Among 16 crystals of space group P3m1, I looked for one with a mean nearest-neighbour distance of 2.62 Å, within 0.03 Å, calculating the mean nearest-neighbour distance with PET-MAD-S 1.6 in UPET for one candidate at a time. Below is the mean atomic mass of every candidate, which did not need to be calculated:

```
candidate     mean atomic mass (u)
HfSi4C5                         35
Al2InSb2P                       74
MgZnSeS                         50
Ti3TaAl2N2                      51
Si4Ge2SnC3                      41
Ga2SiTe                         74
LiInSe2                         70
Mg3ZnO4                         25
AlGa2In3AsN5                    55
ScTaInC                         88
AlIn3N4                         53
Na2CuBr2Cl                      51
Mg5HgTe4Se2                     83
SiSnPb                         118
Al4GaInN6                       31
Ga3SbN2                         60
```

To choose the next candidate, I relied on earlier results for crystals of space group P3m1: those with a higher mean atomic mass mostly show a larger mean nearest-neighbour distance.

The first calculation, for Mg3ZnO4, gave 1.97 Å. That is too low, so I took a crystal with a higher mean atomic mass next: Al2InSb2P, with a mean atomic mass of 74 u. It gave 2.60 Å. This crystal is therefore the one sought, found after two runs.